For Sc2InN3 (P-3m1), which biaxial strain in the (0001) plane gives an in-plane stress of 8.18 GPa, within 0.90 GPa? Each run is a PET-MAD-S 1.6 calculation in UPET. Only the following settings are available: -2.4, -1.2, +1.2 and +2.4 %.

The search begins at -2.4 %, with a result of -12.17 GPa. Because more stretching needs more tensile stress and the current value is too low, the next setting to try is -1.2 %. This yields -5.78 GPa.

Draw a straight line through the last two results. It meets the target at roughly +1.4 %. Next run: +1.2 %, giving 5.22 GPa. By a linear estimate the target lies near +1.8 %. The nearest setting available is +2.4 %. Result: 9.94 GPa. No setting reaches 8.18 GPa within the tolerance. The two neighbouring settings +1.2 % and +2.4 % give results on either side of it. Of these, +2.4 % is closer, with 9.94 GPa. Drawing a straight line between the results gives roughly +2.0 %.